A search among films with (11-20) faces that contain antimony for a prescribed electron affinity

The target is an electron affinity of 4.2 eV, within 0.1 eV, among 12 films with (11-20) faces that contain antimony. The electron affinity is obtained for one candidate at a time from LDA calculations in GPAW. The following table lists the band gap of the candidates, taken from earlier calculations.

| candidate | crystal structure | film | band gap (eV) |
|---|---|---|---|
| BiSb(11-20) | R3m | 6.6 Å | 0.1 |
| AlInSbAs(11-20) | P3m1 | 4.3 Å | 1.5 |
| Al2InSb3(11-20) | P3m1 | 4.4 Å | 1.3 |
| AlInSbP(11-20) | R3m | 4.2 Å | 1.6 |
| GaInSb2(11-20) | P3m1 | 6.6 Å | 0.4 |
| GaAlSb2(11-20) | R3m | 8.6 Å | 0.6 |
| BaCa2Sb2(11-20) | P-3m1 | 10.2 Å | 1.1 |
| AlIn2Sb3(11-20) | P3m1 | 4.5 Å | 1.1 |
| B2SbAs(11-20) | R3m | 7.0 Å | 0.2 |
| Ga2InSbAs2(11-20) | P3m1 | 4.2 Å | 1.4 |
| AlGaSbAs(11-20) | P3m1 | 8.3 Å | 1.0 |
| CaZn2Sb2(11-20) | P-3m1 | 8.7 Å | 0.7 |

Among films with (11-20) faces that contain antimony, a larger band gap has mostly gone with a smaller electron affinity in earlier results, and the search makes use of this. The first crystal calculated is AlInSbP(11-20), with the result 3.9 eV. With the value too low, Al2InSb3(11-20) is chosen next for its smaller band gap of 1.3 eV. Its result is 3.9 eV. The result lies below the target. Moving to a smaller band gap, the next candidate is AlGaSbAs(11-20), at 1.0 eV, and it gives 4.2 eV. The search is complete, since this crystal meets the target, 4.2 eV.